The search ran over 13 crystals that contain iron, looking for a basal-plane product of resistivity and mean free path of 7.36 ×10⁻¹⁶ Ω m² within 0.30 ×10⁻¹⁶ Ω m². Candidates were calculated one after another with PBEsol in VASP. Earlier calculations had already given us the volume per atom of all the candidates. They are listed here.

| candidate | structure | volume per atom (Å³) |
|---|---|---|
| Al3FeNi2 | P-3m1 | 11.614 |
| CaFe2Sb2 | I4/mmm | 20.050 |
| Al3Fe2Ni | P-3m1 | 11.464 |
| FeNiMo | P3m1 | 12.475 |
| VFe | CsCl type | 11.450 |
| FePd | P4/mmm | 13.055 |
| FeCoNi2 | I-4m2 | 10.569 |
| AlFe | CsCl type | 11.526 |
| YFe2Si2 | I4/mmm | 14.483 |
| FeCo2 | CdI2 type | 10.656 |
| CrFe | P4/nmm | 10.944 |
| BaFe2As2 | I4/mmm | 19.004 |
| FeW | P4/mmm | 13.402 |

Among crystals that contain iron, earlier results showed a larger volume per atom mostly going with a larger basal-plane product of resistivity and mean free path, and that guided which candidate we picked. We picked FeW to start with, and it came out at 9.53 ×10⁻¹⁶ Ω m². Since the result was above the target, we moved to a smaller volume per atom and took Al3FeNi2 (11.614 Å³), which gave 10.13 ×10⁻¹⁶ Ω m². Al3FeNi2 broke the rule of thumb and moved away from the target, so more than volume per atom was at play. The search went on. To bring the value down, the next pick had a smaller volume per atom. It was FeCoNi2, whose volume per atom was 10.569 Å³, and the result was 7.37 ×10⁻¹⁶ Ω m². That result met the target, and we were done after three runs.